Picking a crystal with a given band gap from crystals with the rock-salt structure

Which of these 14 crystals with the rock-salt structure reaches a band gap of 2.746 eV (within 0.300 eV)? We check one candidate after another with HSE06+D3(BJ) calculations in VASP. These calculations start from structures that had already been relaxed with PBEsol.

The table below gives the mean atomic mass of each candidate, which is known beforehand.

```
candidate  mean atomic mass (u)
SrTe                     107.61
CdS                       72.23
LiF                       12.97
CaO                       28.04
AlN                       20.49
BeTe                      68.31
NaF                       20.99
BaSe                     108.15
AlSb                      74.37
CsCl                      84.18
SrS                       59.84
GaSb                      95.74
RbCl                      60.46
LiCl                      21.20
```

The choice is guided by a trend seen in earlier results for crystals with the rock-salt structure: the ones with a higher mean atomic mass mostly have a smaller band gap.

Starting with CsCl, we get 6.306 eV.

That is too high. The next candidate, BaSe, has a higher mean atomic mass (108.15 u) and gives 2.722 eV.

This crystal meets the target of 2.746 eV within the tolerance, and the search ends.